This search looks for the strain along [001] under uniaxial stress that brings the mean nearest-neighbour distance of ZrTiMo2Si4 (Pmm2) to 2.5859 Å, to within 0.0005 Å, using PBE in Quantum ESPRESSO. Runs are available at -2, -1, 0, +1 and +2 % and at no other settings.

The first run, at 0 %, gives 2.5874 Å. This result is above the target, and one run alone cannot show which way the setting should move, so the next run is made at −2 %, giving 2.5928 Å.

On a linear estimate, the target lies at about +0.6 %. The nearest setting that can be used is +1 %, and it gives 2.5847 Å. Settings 0 % and +1 % sit next to each other in the available range, and the target of 2.5859 Å falls between their results. Neither is close enough to count, however. The best that can be offered is +1 %, which gives 2.5847 Å, together with a linear estimate of about +0.6 % for where the target would be reached.